**Log: in-plane stress of Zn3CdO4 (Cm) as a function of biaxial strain in the (100) plane**

Goal: an in-plane stress of -1.591 GPa for Zn3CdO4 (Cm), within 0.300 GPa, by tuning the biaxial strain in the (100) plane. Calculations: MACE-MPA-0 in MACE. For this, I am restricted to runs at -2, -1, +1 and +2 %.

At +1 % the result is 1.620 GPa. The current value is too high, and more stretching needs more tensile stress. That points me to -1 %, which came out at -1.703 GPa. Good enough: the result is within tolerance, and I made two runs in total. I estimate by interpolation that exactly -1.591 GPa lies at about -0.93 %.